Finding the biaxial strain in the (100) plane that gives WTeO6 (Cmmm) the wanted mean nearest-neighbour distance

I looked for the biaxial strain in the (100) plane that brings the mean nearest-neighbour distance of WTeO6 (Cmmm) to 1.899 Å, within 0.002 Å, using r2SCAN in VASP. Only -1.6, -0.8, 0, +0.8 and +1.6 % are available as settings for the runs, so intermediate values can't be checked directly.

First run: −0.8 %, giving 1.883 Å. As the value is too low and stretching a crystal usually moves its atoms apart, the search shifts to 0 %. That run gave 1.892 Å. A straight-line fit to the last two runs points to about +0.62 %. The nearest setting is +0.8 %, with a result of 1.900 Å. That sits within the tolerance of the target, so no further runs are needed. Total: three runs.